Search over 11 crystals of four elements for a shear modulus of 92.55 GPa, within 6.00 GPa. Method: LDA. Program: VASP. One candidate per run. Known volume per atom, taken from earlier calculations, per candidate:

```
candidate,structure,volume per atom (Å³)
Al2Ga2InP5,Imm2,20.82
HfSi4GeN8,R3m,9.27
HfCrW2N2,P4mm,11.45
YScGaN3,P3m1,11.33
NaNbSeS,P-6m2,18.14
Mg2GaAgTe4,I-42m,30.68
Sr2ZrSnO6,Fm-3m,13.42
FeCoNiPt,P4mm,11.64
MgZn2CdO4,Pmm2,12.37
CsPbBrCl2,P4/mmm,35.47
Zn3Hg2Te4Se,Imm2,28.47
```

For crystals of four elements, earlier results indicate that the shear modulus is mostly lower where the volume per atom is larger. The search uses this to decide which candidate to try.

The search starts with MgZn2CdO4. The result is 34.07 GPa. Too low, so the search moves to a smaller volume per atom. HfSi4GeN8 has 9.27 Å³ and gives 181.28 GPa. A straight line through the last two results puts the target at a volume per atom of about 11.14 Å³. Of the candidates left, YScGaN3 comes nearest, with 11.33 Å³. It gives 88.78 GPa. This is the crystal searched for. The search ends.